The aim is to set the share of C replaced by Si so that C (diamond) reaches a mean nearest-neighbour distance of 1.64 Å, to within 0.03 Å. Calculations with PBEsol in VASP are used for this. Bear in mind that the runs are limited to 0, 25, 50, 87.5 and 100 %.

The first run is at 0 %. It gives 1.54 Å. Starting at an extreme setting gave a value that was too low. Only one direction is now open. The next run uses 25 % and returns 1.69 Å. The target of 1.64 Å lies between the results for 0 % and 25 %. These are neighbouring settings. Neither result is within the tolerance. The closest is 25 %, at 1.69 Å. A straight line between the two reaches the target at about 17 %.